## Finding a target volume per atom in crystals of four elements

We search 13 crystals of four elements for one with a volume per atom of 11.1 Å³, within 0.7 Å³. Each candidate is calculated separately with PBEsol in VASP 6.6.1. The mean atomic mass of each candidate is already known:

```
candidate          mean atomic mass (u)
AlAgTeS (P1)                       73.6
Zn2Al8NiCu (P422)                  39.1
AlGa7Sb2N6 (Pm)                    52.7
Pb8TeSe3S4 (Pm)                   134.4
Cu5PS4Cl2 (Amm2)                   45.7
Au4SiGeSb4 (Amm2)                 137.6
BaSr2Sc2S6 (I4mm)                  54.1
AlGa5PN5 (Cm)                      39.7
BaHfAl2O6 (R32)                    46.6
Al8CuRuMo2 (Pmm2)                  47.7
Li2PbBiSb (P4mm)                  110.4
ZnCu2SiO4 (P-3m1)                  35.6
ZrW3Si2Ge2 (Pmm2)                 105.5
```

For crystals of four elements, those with a higher mean atomic mass mostly have a larger volume per atom. We use this to choose the next candidate.

1. First candidate: BaSr2Sc2S6, with 25.4 Å³.
2. Too high. Next is ZnCu2SiO4, whose mean atomic mass is lower, at 35.6 u. The result is 10.7 Å³.

ZnCu2SiO4 gives 10.7 Å³, close enough to 11.1 Å³. Total: two runs.